The density of states near the Fermi level across crystals that contain titanium and the search for a target value

We ask which of 9 crystals that contain titanium has a density of states near the Fermi level of 0.324 states/eV per atom, within 0.010 states/eV per atom, and calculate the density of states near the Fermi level one candidate at a time with optB86b-vdW in VASP 6.6.1. The structures come from a prior relaxation with PBEsol. The following table lists the mean atomic mass, known beforehand for every candidate.

| candidate | structure | mean atomic mass (u) |
|---|---|---|
| TiN | rock salt | 30.94 |
| Hf2TiMoN4 | I4/mmm | 69.60 |
| TiGe2 | Immm | 64.38 |
| Ti2CN | R-3m | 30.44 |
| Sr2TiRuO6 | I4/m | 42.02 |
| Sr2TiNbO6 | P4/mmm | 41.20 |
| ZrTiN2 | P4/mmm | 41.78 |
| ZrTi | P-3m1 | 69.55 |
| ZrTiSi2Ge2 | C2 | 56.75 |

The search draws on earlier results for crystals that contain titanium, in which the density of states near the Fermi level is mostly higher where the mean atomic mass is higher. The search starts with ZrTi and yields 1.044 states/eV per atom. The result exceeds the target. We therefore pick Ti2CN, whose mean atomic mass is lower at 30.44 u, and obtain 0.328 states/eV per atom. The search therefore ends with this crystal after two runs.